Which of 12 crystals of space group Cm has a maximum zone-centre phonon frequency without LO shift of 416.1 cm⁻¹, to within 30.0 cm⁻¹? We calculate the maximum zone-centre phonon frequency without LO shift for one candidate at a time, using MACE-MPA-0 in MACE. The table below lists, for each candidate, the mean nearest-neighbour distance obtained in earlier calculations.

```
candidate	mean nearest-neighbour distance (Å)
SiGe2PbS5	2.39
MgCo5O6	1.99
ZrTiCu2	2.62
Al4As2PN	2.17
ScBP2	2.13
GeSn2Pb3	2.78
GeSnO3	1.91
TaNbN	2.16
Al3AsP2	2.39
MgCu2SiSe3S	2.30
AlGaInSb3	2.71
NbIn2SbO8	1.98
```

For crystals of space group Cm, earlier results indicate that mean nearest-neighbour distance and maximum zone-centre phonon frequency without LO shift mostly run against each other. A larger mean nearest-neighbour distance tends to mean a smaller value of maximum zone-centre phonon frequency without LO shift, and we let this steer the search.

1. First we calculate ZrTiCu2 and obtain a maximum zone-centre phonon frequency without LO shift of 227.6 cm⁻¹.
2. That falls short, so we pick a candidate with a smaller mean nearest-neighbour distance, namely SiGe2PbS5 (2.39 Å), which yields 378.9 cm⁻¹.
3. If the last two results are joined by a straight line, the target falls at a mean nearest-neighbour distance of about 2.33 Å. The remaining candidate closest to this is MgCu2SiSe3S, with 2.30 Å, and we find 426.9 cm⁻¹.

This is the crystal we were looking for, and it took three runs to find it.